Which of 13 crystals of four elements had a band gap of 2.879 eV, within 0.100 eV? The band gap was calculated for one candidate at a time with rSCAN in VASP 6.6.1. Previous calculations supplied the starting point, namely the formation energy of each candidate, listed here.

| candidate | formation energy (eV/atom) |
|---|---|
| Ca2ScNbO6 (P4/mmm) | -3.227 |
| TiVSiGe (Pmm2) | -0.326 |
| CrFeNiPt (Pmm2) | -0.165 |
| NbVAg2O6 (Fm-3m) | -1.822 |
| NbMoSiC (P3m1) | -0.193 |
| GaInBi2O6 (P-6m2) | -1.573 |
| LuScTa2O8 (P2) | -3.542 |
| Si5Ge3PbC3 (P3m1) | 0.269 |
| MgSnSeC (R3m) | 0.305 |
| BaZrAl2O6 (P4/mmm) | -3.235 |
| ZrTi2NbSi8 (Pmm2) | -0.533 |
| Ca2ScNbO6 (Pmm2) | -3.330 |
| MgZnW2O8 (P2) | -2.409 |

The choice of candidates drew on a pattern seen earlier in crystals of four elements: where the formation energy was higher, the band gap was mostly smaller.

The search began with CrFeNiPt, which gave 0.000 eV. The value was too low, pointing to a lower formation energy. The next candidate, Ca2ScNbO6 (P4/mmm) with -3.227 eV/atom, gave 1.645 eV. Too low, and the search moved to a lower formation energy, choosing LuScTa2O8 (-3.542 eV/atom), which gave 4.602 eV. A linear estimate from the last two results pointed to a formation energy of roughly -3.358 eV/atom. The closest candidate left was Ca2ScNbO6 (Pmm2) (-3.330 eV/atom), which gave 2.874 eV. With that result, the search had found its crystal after four runs.